This search targets a minimum direct gap of 1.12 eV, within 0.05 eV, for AlAuO2 (P6_3/mmc), varying the thickness of a film with (10-10) faces. All runs use PBE in SIESTA. Calculations are available only at the following settings: 5.1, 7.6, 10.2 and 12.7 Å.

Run 1 is made at 7.6 Å and gives 1.58 eV. The value is too high. One run does not indicate the direction, so a second run follows at 12.7 Å, giving 1.14 eV. The result agrees with the target of 1.12 eV within the tolerance, so no further runs were made.